## Tuning the volume per atom of ZnCd3Se4 (Cm) by biaxial strain in the (010) plane

This search finds the biaxial strain in the (010) plane that brings the volume per atom of ZnCd3Se4 (Cm) to 28.058 Å³, with a tolerance of 0.050 Å³. All runs were done with SevenNet-0 in SevenNet 0.13.0. Only the settings -2, -1, 0, +1 and +2 % can be used here, so any value in between has to be judged from these runs.

At 0 %, the result is 28.322 Å³. At this point the result is too high. It is known that stretching a crystal usually gives it more volume. Following that, the next run uses -1 %, and the value there is 28.072 Å³. This is acceptably close to the target of 28.058 Å³, so the search is complete.